Share of Ge replaced by C as a means to set the mean nearest-neighbour distance of SiGe4Sn3 (P-43m)

We determine, with PBE in the unnamed code, the share of Ge replaced by C at which SiGe4Sn3 (P-43m) attains a mean nearest-neighbour distance of 2.29 Å to within 0.03 Å. The accessible settings are restricted to 0, 25, 50, 75 and 100 %.

A first calculation at 75 % yields 2.11 Å.

Too low, but the trend is not yet known. A second run at 50 % yields 2.18 Å.

Linear estimation puts the target at about 11 %. The nearest setting available is 0 %, giving 2.55 Å.

From a straight line through the last two points, the target lies near 35 %. The run at 25 %, closest to it, yields 2.29 Å.

This is within tolerance, and the search ends.

The complete sequence of runs is given in the following table.

```
share replaced (%)  mean nearest-neighbour distance (Å)
75                                                 2.11
50                                                 2.18
0                                                  2.55
25                                                 2.29
```